This section looks among 10 crystals of space group Cmc2_1 for one whose mean nearest-neighbour distance lies within 0.0400 Å of 2.3907 Å. Each candidate was calculated in turn with MACE-MPA-0 in MACE 0.3.16.

For all candidates the mean atomic mass is known beforehand, as shown here.

| candidate | mean atomic mass (u) |
|---|---|
| K2SiO3 | 25.71 |
| Si3GeC2 | 30.15 |
| GaB2As3 | 52.68 |
| ZrW3Si4 | 94.39 |
| AlB2N3 | 15.10 |
| BaCa2P2 | 55.89 |
| LaTaO4 | 63.98 |
| MgZn2O3 | 33.84 |
| Cs2Se3 | 100.55 |
| ScNbO4 | 33.64 |

Among crystals of space group Cmc2_1, a higher mean atomic mass has mostly gone with a larger mean nearest-neighbour distance in earlier results. This guided the choice of candidates.

A first calculation for Cs2Se3 gave 2.8842 Å. The value was too high. LaTaO4 has a lower mean atomic mass (63.98 u) and gave 2.0410 Å. As the result was below the target, the next candidate needed a higher mean atomic mass. ZrW3Si4, with 94.39 u, gave 2.4974 Å. I found no crystal that meets the target of 2.3907 Å. Judging by the values obtained and by the rule used to choose candidates, the sought crystal would have a mean atomic mass from 63.98 u to 94.39 u. None of the candidates not yet computed lies in this interval. Of those computed, ZrW3Si4 came closest, with 2.4974 Å.